**Tuning the minimum direct gap of Ge (diamond) by thickness of a hydrogen-capped film with (111) faces**

The aim is to find the thickness of a hydrogen-capped film with (111) faces at which Ge (diamond) has a minimum direct gap of 0.464 eV, within 0.020 eV. Method: LDA in CP2K. The search is limited to 6.6, 9.8, 13.1 and 16.4 Å, as runs at other settings are not possible.

The first run, at 6.6 Å, gives 0.896 eV. Starting at the extreme setting left a value that is too high. Every remaining setting lies on one side. The next run uses 13.1 Å and gives 0.544 eV.

The step helped but not enough. Going further, to 16.4 Å, gives 0.474 eV. The target is met at 16.4 Å, with 0.474 eV.